Which of 15 crystals of space group P31m that contain nitrogen has a band gap of 0.76 eV, within 0.10 eV? To answer this, the band gap is calculated for one candidate at a time with PBEsol in VASP 6.6.1.

Previous calculations give the mean nearest-neighbour distance for each of the candidates. These values are set out in the table that follows.

| candidate | mean nearest-neighbour distance (Å) |
|---|---|
| Al6As5N | 2.2232 |
| YSc3Ga3In2N9 | 2.1767 |
| AlGa5N6 | 1.9223 |
| TaWCN | 2.1889 |
| GaIn5As2N4 | 2.1850 |
| Mg3SiGe2P3N3 | 1.9759 |
| Hf3WMo2C3N3 | 2.1961 |
| Sc2AlGa3N6 | 1.9425 |
| AlB5N6 | 1.5883 |
| Ga3InSb2N6 | 2.0075 |
| Sc2AlIn3N6 | 2.0195 |
| Ga3In2SbAs3N3 | 2.1907 |
| AlGa2In3N6 | 1.9682 |
| ScIn2B3N6 | 1.6988 |
| Sc3AlIn2N6 | 2.0183 |

Previous work on crystals of space group P31m that contain nitrogen shows that a larger mean nearest-neighbour distance usually goes with a smaller band gap. Within crystals of space group P31m that contain nitrogen, this serves as a guide when choosing which candidate to calculate.

For Sc2AlIn3N6, the first candidate, the band gap comes out at 1.44 eV. Since the result exceeds the target, YSc3Ga3In2N9 is chosen next for its larger mean nearest-neighbour distance of 2.1767 Å. Its value is 1.79 eV. The value for YSc3Ga3In2N9 departs from the target, contrary to expectation from its mean nearest-neighbour distance. Other factors play a part, and the search proceeds. Since the result exceeds the target, Al6As5N is chosen next for its larger mean nearest-neighbour distance of 2.2232 Å. Its value is 0.69 eV. This crystal matches the target within the tolerance and is the one sought.